# Progress on adjusting strain along [001] under uniaxial stress to bring the density of ZrO2 (Pca2_1) to a target value

We want to find the strain along [001] under uniaxial stress at which the density of ZrO2 (Pca2_1) comes to 6.07 g/cm³, to within 0.01 g/cm³, using r2SCAN+rVV10 calculations in VASP 6.6.1. The calculations can be done at -1.6, -0.8, 0, +0.8 and +1.6 % and at no other settings.

The search begins at +1.6 %, with a result of 5.97 g/cm³. Our current value was too low. Physics helps here: stretching a crystal usually lowers its density. That fixes the side of the next setting, 0 %, and the run there gave 6.02 g/cm³. From a linear estimate through the last two points, the target lies near -1.60 %. We ran the closest available setting, -1.6 %, and obtained 6.08 g/cm³. The value is within the tolerance, and we stopped the search at this point, after three runs in total.